Calculations with PET-OMat-S in UPET, done for one candidate at a time, are used to find which of 9 crystals of two elements has a density of 10.1 g/cm³, within 0.2 g/cm³. Already available for all candidates is the mean atomic mass, listed here.

| candidate | structure | mean atomic mass (u) |
|---|---|---|
| SnSe2 | Fd-3m | 92.22 |
| Ta3Al5 | Pmmm | 84.72 |
| Pt3S4 | Fd-3m | 101.93 |
| LaPb3 | Cu3Au type | 190.13 |
| NbMo | P4/nmm | 94.43 |
| NiMo | P4/mmm | 77.32 |
| Al7Ni | P-6m2 | 30.95 |
| YSi | Cmcm | 58.50 |
| NiAg | I4_1/amd | 83.28 |

Earlier results for crystals of two elements show that those with a higher mean atomic mass mostly also have a higher density. This guides the choice of candidates.

First comes NbMo, whose density comes out as 9.3 g/cm³. With the value below the target, Pt3S4 is tried next for its higher mean atomic mass of 101.93 u. The result is 9.3 g/cm³. This is too low, so a crystal with a higher mean atomic mass comes next: LaPb3, whose mean atomic mass is 190.13 u. It gives 10.2 g/cm³. With this crystal found, the search is complete after three runs.